**Search for the biaxial strain in the (001) plane that sets the basal-plane lattice thermal conductivity at 300 K of Ca3PCl3 (Pm-3m)**

For Ca3PCl3 (Pm-3m), the biaxial strain in the (001) plane is sought at which the basal-plane lattice thermal conductivity at 300 K equals 5.04 W/(m K) to within 0.05 W/(m K). Each run uses PET-MAD-S 1.6+D3(BJ) in UPET 0.3.1. The available settings are limited to -3, -1.5, +1.5 and +3 %.

We start at +3 %, which gives 3.02 W/(m K). The value from the first run, at the end of the range, is too low. The search therefore continues on the one remaining side with -1.5 %, which yields 4.90 W/(m K). The last step went in the right direction but not far enough, so the next run is at -3 %. It gives 5.16 W/(m K). None of the available settings gives a result within the tolerance. The target 5.04 W/(m K) lies between the results of the neighbours -3 % and -1.5 %. The closer one is -3 %, at 5.16 W/(m K). A linear estimate places the target at about -2.3 %.

The complete sequence of runs described above is given in the following table.

| strain (%) | basal-plane lattice thermal conductivity at 300 K (W/(m K)) |
|---|---|
| 3 | 3.02 |
| -1.5 | 4.90 |
| -3 | 5.16 |